This search looks for the strain along [100] under uniaxial stress that brings the mean nearest-neighbour distance of NbAl2Ni (I-4m2) to 2.686 Å, to within 0.001 Å, using PBE in Quantum ESPRESSO 7.5. Runs are available at -1, 0, +1 and +2 % and at no other settings.

At +1 %, the opening run comes out at 2.693 Å.

It is known that stretching a crystal usually moves its atoms apart. Since the value found so far is too high, the search shifts accordingly to −1 %, where the result is 2.686 Å.

That is within the tolerance, so the search ends there, after two runs.